### Selection among crystals that contain indium by mean nearest-neighbour distance

The search covers 15 crystals that contain indium. Its aim is a mean nearest-neighbour distance of 2.57 Å, within 0.05 Å. Each step is one calculation with PW91 in SIESTA 5.4.2.

For each candidate, the mean atomic mass is known in advance:

```
candidate           mean atomic mass (u)
In2PN (P3m1)                       68.66
AlInO3 (R3c)                       37.96
ScInO3 (R32)                       41.55
InAs (zinc blende)                 94.87
LuGaIn2 (P4/mmm)                  118.58
InTlSeS (P4/mmm)                  107.56
CaIn (CsCl type)                   77.45
GaInAg2Se4 (Ama2)                  89.52
Sc2InN3 (I4/mmm)                   41.13
InAgO (Cmme)                       79.56
AlIn2SbN4 (I-4)                    54.30
V3InO6 (R3)                        36.36
InCuO2 (R-3m)                      52.59
Al2In2AsP3 (Cm)                    56.43
In3AsPN (Pm)                       77.39
```

This search draws on earlier results for crystals that contain indium. In those, the mean nearest-neighbour distance was mostly larger when the mean atomic mass was higher. The next candidate is chosen accordingly. First, AlInO3 is calculated. It gives 1.95 Å. This is below the target. The next candidate should have a higher mean atomic mass. The choice is In3AsPN (77.39 u), which gives 2.40 Å. The last two results, joined by a straight line, suggest a mean atomic mass of about 92.29 u. Among those left, InAs (94.87 u) is closest, and it gives 2.69 Å. If the last two results are joined by a straight line, the target corresponds to a mean atomic mass of roughly 87.64 u. Among those not yet calculated, GaInAg2Se4 (89.52 u) is nearest, and the result is 2.55 Å. This result meets the target of 2.57 Å. The search ends with this crystal.